At which pressure does the mean nearest-neighbour distance of TiAu (CsCl type) come to 2.7708 Å, to within 0.0020 Å? Calculations with r2SCAN+rVV10 in VASP are used to answer this. Calculations are available only at the following settings: 0, 2.5, 5 and 7.5 GPa.

The search begins at 2.5 GPa, where the result is 2.7983 Å.

So far the result is too high. It is known that pressure usually brings the atoms closer together. The search therefore moves to 7.5 GPa, which yields 2.7720 Å. With this result inside the tolerance, the search is complete after two runs.